# Finding the strain along [0001] under uniaxial stress that gives SiC (wurtzite) the right maximum zone-centre phonon frequency without LO shift

Calculations with r2SCAN in VASP are used to track down the strain along [0001] under uniaxial stress at which the maximum zone-centre phonon frequency without LO shift of SiC (wurtzite) comes to 864.38 cm⁻¹, allowing a margin of 1.00 cm⁻¹. Because runs can only be performed at -1.5, -1, -0.5 and 0 %, the question comes down to choosing among these settings.

Starting at 0 %, the calculation returns 847.59 cm⁻¹. The search began at the edge of the range, where the result turned out too low. That narrowed the options to settings on one side only, and the following run, with -1 %, gives 863.69 cm⁻¹. That is within the tolerance, so the search ends there, after two runs.